For SnC (zinc blende) we search for the share of Sn replaced by B that gives a lattice parameter a of 5.0237 Å within 0.0100 Å. Each run is a MACE-MPA-0 calculation in MACE 0.3.16. Calculations can be done at 0, 6.25, 12.5 and 25 %, and at no other setting.

A first calculation at 6.25 % yields 4.9811 Å.

Too low, but one point says nothing about the direction. A second run at 12.5 % gives 4.9323 Å.

Drawing a straight line through the last two points puts the target near 0.8 %. So we go to 0 %, which gives 5.0467 Å.

The search ends without a match. The target of 5.0237 Å lies between the results for 0 % and 6.25 %, which are neighbouring settings, but neither result is within the tolerance. The closer one is 0 %, with 5.0467 Å. A straight line between the two results reaches the target at about 2.2 %.